The band gap of 12 crystals of three elements is to be calculated with HSE03 in VASP, one candidate at a time, until one meets 1.6 eV within 0.1 eV. Before these calculations, the structures had been relaxed with PBEsol.

Each candidate's mean atomic mass, already known, appears in the table below.

| candidate | structure | mean atomic mass (u) |
|---|---|---|
| DyNbO4 | P2/c | 53.2 |
| KMgF3 | cubic perovskite | 24.1 |
| Si2GeSb4 | P2_1/m | 88.0 |
| YbMg2Sb2 | P-3m1 | 93.0 |
| Cr2CdSe4 | spinel | 76.0 |
| GaInN2 | P-4m2 | 53.1 |
| Na3SbSe4 | I-43m | 63.3 |
| PbTiO3 | Amm2 | 60.6 |
| KCu3S2 | C2/m | 49.0 |
| NbCu3S4 | P-43m | 51.5 |
| NbCrO4 | I4_1md | 34.8 |
| BaBeS2 | P3m1 | 52.6 |

Earlier results for crystals of three elements show that those with a higher mean atomic mass mostly have a smaller band gap, and this guided the choice of candidates.

1. Starting with BaBeS2, the calculated band gap is 1.9 eV.
2. With the result too high, the search moves to DyNbO4, whose mean atomic mass of 53.2 u is higher, and obtains 4.7 eV.
3. The result for DyNbO4 runs against the rule of thumb and away from the target, indicating that the mean atomic mass does not fully determine it. The search proceeds. To bring the result down, we choose a crystal with a higher mean atomic mass, Cr2CdSe4 at 76.0 u, which gives 1.1 eV.
4. Since the result lies below the target, we turn to a crystal with a lower mean atomic mass, namely Na3SbSe4 (63.3 u), which yields 1.6 eV.

This crystal therefore meets the target of 1.6 eV, which completes the search after four runs.